At which strain along [111] under uniaxial stress does the Fermi velocity of AlIr (CsCl type) reach 4.90 ×10⁵ m/s, within 0.01 ×10⁵ m/s? I answer this with PBE calculations in FLEUR. Structures had been relaxed with LDA prior to these runs. Available settings: -3, -2, -1 and 0 %. Calculations at other settings are not possible.

Run one, at 0 %: 4.76 ×10⁵ m/s.

My first run used the setting at one end of the range, and its result came out too low. That leaves only settings on one side, so I ran −2 % next, which gives 4.84 ×10⁵ m/s.

From a straight line through the last two points, the target lies at roughly −3.5 %. I use −3 % and get 4.90 ×10⁵ m/s.

It matches the target of 4.90 ×10⁵ m/s within the tolerance. Search complete.